The aim is to find the pressure at which the band gap of V2ZnO6 (C2/m) reaches 2.07 eV, within 0.01 eV. This is determined with PBEsol calculations in CP2K. Before the calculations, the structures were relaxed using r2SCAN. Runs are available at 0, 2, 4, 6 and 8 GPa and at no intermediate or further settings.

The first run, at 0 GPa, gives 2.19 eV. With the first run at the edge of the range giving too high a value, the search could only move in one direction. 4 GPa was therefore used next and gave 2.07 eV. Since this is close enough to 2.07 eV, the search is complete.